# Finding the biaxial strain in the (100) plane that gives TiMoSi4 (Amm2) a chosen strain normal to the plane

We seek the biaxial strain in the (100) plane at which TiMoSi4 (Amm2) has a strain normal to the plane of -1.498 %, to within 0.300 %, and we use SevenNet-l3i5 in SevenNet to find it. Our calculations admit no settings other than -2.4, -1.2, +1.2 and +2.4 %.

We begin at -1.2 % and obtain 1.631 %. The value so far is too high. Since a crystal that is stretched in a plane usually gets thinner across it, the next run moves to +1.2 %, which gives -1.646 %. The result is close enough to the target of -1.498 %, so no further run is needed. To reach exactly -1.498 %, interpolation between the runs suggests about +1.09 %.